The question is at which biaxial strain in the (100) plane the volume per atom of Sr2HfO4 (I4/mmm) reaches 15.153 Å³, within 0.040 Å³, and PBE calculations in VASP 6.6.1 are used to find it. Keep in mind that the available settings are limited to -1.6, -0.8, 0, +0.8 and +1.6 %.

Starting at 0 %, the calculation yields 15.513 Å³. Because stretching a crystal usually gives it more volume, a result that is too high points toward -1.6 %. Running that setting gives 15.135 Å³. That is within the tolerance of the target, so the search stops here. For exactly 15.153 Å³, the interpolation between runs points to roughly -1.524 %.